### Screening crystals of two elements by mean nearest-neighbour distance

To find which of 16 crystals of two elements reaches a mean nearest-neighbour distance of 3.1167 Å (within 0.0400 Å), I calculated candidates one after the other using PBEsol+SOC in VASP 6.6.1.

Each candidate's mean atomic mass was known in advance:

```
candidate   structure  mean atomic mass (u)
InTe        rock salt                121.21
WN            WC type                 98.92
SiO2            Fd-3m                 20.03
PbSe        rock salt                143.09
HfO2         P4_2/nmc                 70.16
CuAg3      Cu3Au type                 96.79
BeAu            P2_13                102.99
ZrN         rock salt                 52.62
SnPb3           I-42d                185.08
Ge3Sn           P-4m2                 84.15
Ge3Pb           P-4m2                106.27
LuH2         fluorite                 59.00
TaIr           P4/mmm                186.58
VMo         CsCl type                 73.45
ScRu        CsCl type                 73.01
TaAu           P4/mmm                188.96
```

For crystals of two elements, previous results suggest that the mean atomic mass and the mean nearest-neighbour distance mostly rise together. Candidates with a higher mean atomic mass should therefore have a larger mean nearest-neighbour distance, and I chose on that basis.

1. Starting with PbSe, I got a mean nearest-neighbour distance of 3.0421 Å.
2. Since the result was too low, I moved to a crystal with a higher mean atomic mass, SnPb3 (185.08 u), and got 3.1242 Å.

That puts it within the tolerance, so I stopped the search with this crystal.